### What biaxial strain in the (0001) plane brings GeC (wurtzite) to the wanted lattice thermal conductivity at 300 K

The task is to find the biaxial strain in the (0001) plane at which GeC (wurtzite) has a lattice thermal conductivity at 300 K of 209.71 W/(m K), to within 4.00 W/(m K). The lattice thermal conductivity at 300 K is calculated with PET-OMAD-S+D3(BJ) in UPET. Only the settings -1, 0, +1 and +2 % are available for the runs, so the answer has to be one of these.

Starting at +1 %, we obtain 234.91 W/(m K). This is too high, and a single run does not show which way to go, so a second run is made at +2 %. It gives 208.43 W/(m K). This meets the target of 209.71 W/(m K) within the tolerance, and the search ends. Interpolated between the runs, the value would equal 209.71 W/(m K) at about +1.95 %.